**How the biaxial strain in the (001) plane changes the density of BaBiO3 (C2/m)**

In this example we search for a value of the biaxial strain in the (001) plane. At that value, the density of BaBiO3 (C2/m) should be 7.56 g/cm³, give or take 0.01 g/cm³. We use SevenNet-0 in SevenNet 0.13.0 for every run. Keep in mind that only a few settings are available. They are 0, +0.5, +1 and +1.5 %.

First we try 0 %. We obtain 7.60 g/cm³.

The current value is too high. Here the physics helps, since stretching a crystal usually lowers its density. The next setting is therefore +1 %. It gives 7.52 g/cm³.

A linear estimate from the last two runs points to about +0.50 %. We cannot use that exact value. The closest setting is +0.5 %, and it gives 7.56 g/cm³.

This value lies within the tolerance. The search ends after three runs.